# Screening crystals with the wurtzite structure for basal-plane lattice thermal conductivity at 300 K

The task is to find a crystal with a basal-plane lattice thermal conductivity at 300 K of 680 W/(m K), within 20 W/(m K), among 10 crystals with the wurtzite structure. The basal-plane lattice thermal conductivity at 300 K of each candidate is computed separately with PET-MAD-S 1.6 in UPET 0.3.1.

From earlier calculations, the candidates have the following transverse speed of sound:

```
candidate  transverse speed of sound (km/s)
MgO                                    3.94
SiC                                    7.31
SiGe                                   3.54
MgSe                                   2.30
AlN                                    6.22
ZnS                                    2.83
CdSe                                   1.71
BN                                    10.37
ZnTe                                   2.07
ZnSe                                   2.32
```

The choice is guided by a trend seen in earlier results for crystals with the wurtzite structure: a higher transverse speed of sound mostly comes with a higher basal-plane lattice thermal conductivity at 300 K.

1. For ZnSe, the first candidate, the calculation gives 19 W/(m K).
2. The result falls short of the target. We therefore choose BN, whose transverse speed of sound is higher (10.37 km/s), and obtain 678 W/(m K).

The search therefore ends with this crystal.